This entry searches 14 crystals of the Cu3Au type for a longitudinal speed of sound of 5.908 km/s. A deviation of 0.100 km/s is accepted. Each candidate is calculated in turn with MACE-MPA-0 in MACE. The following table shows the mean nearest-neighbour distance for each candidate. The values come from earlier calculations.

| candidate | mean nearest-neighbour distance (Å) |
|---|---|
| ScIn3 | 3.207 |
| YPb3 | 3.454 |
| Ni3Au | 2.617 |
| Mg3Al | 3.096 |
| LiGa3 | 2.885 |
| TaAg3 | 2.950 |
| Co3Rh | 2.569 |
| LuAl3 | 2.967 |
| Au3Pt | 2.909 |
| TiPd3 | 2.776 |
| AgPd3 | 2.828 |
| La3Mg | 3.637 |
| NbZn3 | 2.789 |
| Ru3Mo | 2.735 |

For crystals of the Cu3Au type, the mean nearest-neighbour distance and the longitudinal speed of sound tend to move in opposite directions. A larger mean nearest-neighbour distance usually means a lower longitudinal speed of sound. The search uses this pattern. For Ni3Au, the first candidate, the longitudinal speed of sound is 4.738 km/s. The value is too low. The search moves to a smaller mean nearest-neighbour distance. For Co3Rh, with 2.569 Å, the result is 5.870 km/s. This crystal meets the target of 5.908 km/s. The search ends here.